The target is a mean nearest-neighbour distance of 2.7587 Å for TaMo5 (Cmmm). A deviation of up to 0.0020 Å is acceptable. We change the biaxial strain in the (001) plane and calculate with PBE in VASP 6.6.1. Keep in mind that only a few settings are available. They are -1, 0, +1 and +2 %.

We begin at 0 %. The first run gives 2.7353 Å. The current value is too low. Here the physics helps, since stretching a crystal usually moves its atoms apart. The next setting is therefore +1 %. It gives 2.7466 Å.

A linear estimate from the last two runs points to about +2.1 %. We cannot use that exact value. The closest setting is +2 %, and it gives 2.7580 Å. This result is within the tolerance. No more runs are needed.